Searching crystals of space group Amm2 that contain selenium for a target band gap

The aim is to find, among 14 crystals of space group Amm2 that contain selenium, a crystal whose band gap is 0.94 eV within 0.07 eV. We use r2SCAN in GPAW and calculate one candidate at a time.

The formation energy of each candidate is known from previous calculations and is given in the table.

| candidate | formation energy (eV/atom) |
|---|---|
| NaLiNb2Se6 | -0.85 |
| ZnCd3Te3Se | -0.61 |
| Mg2Cd2TeSeS2 | -1.07 |
| ZnCd3Se4 | -0.76 |
| Mg3CdSeS3 | -1.41 |
| CdCu2SnTeSe3 | -0.39 |
| NaLiTa2Se6 | -0.85 |
| Zr3HfSe8 | -1.27 |
| AlAgSe2 | -0.58 |
| KScPb2Se6 | -0.79 |
| AlGaIn6Se8 | -0.64 |
| NaLiTaNbSe6 | -0.85 |
| ZnCd3TeSe2S | -0.67 |
| Cd4Te3Se | -0.60 |

Earlier work on crystals of space group Amm2 that contain selenium shows that their band gaps mostly fall as their formation energies grow, so the formation energy of a candidate is a fair guide to its band gap.

For ZnCd3TeSe2S, the first candidate, the band gap is 0.40 eV. That falls short. A crystal with a lower formation energy is next, namely NaLiNb2Se6 at -0.85 eV/atom, giving 0.95 eV. So this is the crystal that matches the target of 0.94 eV, and the search ends.